Calculations with PET-OMat-S in UPET are used to find the thickness of a film with (0001) faces at which the mean nearest-neighbour distance of MnFe2 (P-3m1) is 2.345 Å, within 0.003 Å. The available runs are restricted to 4.8, 7.1, 9.5 and 11.9 Å, and no intermediate settings can be computed.

The first run, at 7.1 Å, gives 2.320 Å.

The value falls short of the target. Since one run does not indicate the direction of change, a second calculation is made at 9.5 Å. It gives 2.321 Å.

Since the last step moved towards the target without reaching it, the setting is advanced further, to 11.9 Å, where the value is 2.345 Å.

This value meets the target of 2.345 Å within the tolerance, and no further run is needed.